# Search over biaxial strain in the (010) plane for a target density in Zn2CdHgS4 (Cm)

The biaxial strain in the (010) plane is sought at which Zn2CdHgS4 (Cm) has a density of 5.421 g/cm³ (tolerance 0.008 g/cm³). Runs are done with PET-OMat-S+D3(BJ) in UPET. Runs can only be made at the following settings: -3.6, -2.4, -1.2 and 0 %.

Starting at 0 %, the result is 5.310 g/cm³. Status: the value is too low. It is known that stretching a crystal usually lowers its density. Setting -2.4 % lies on the side this indicates, and its result is 5.422 g/cm³. This agrees with the target within tolerance, which ends the search.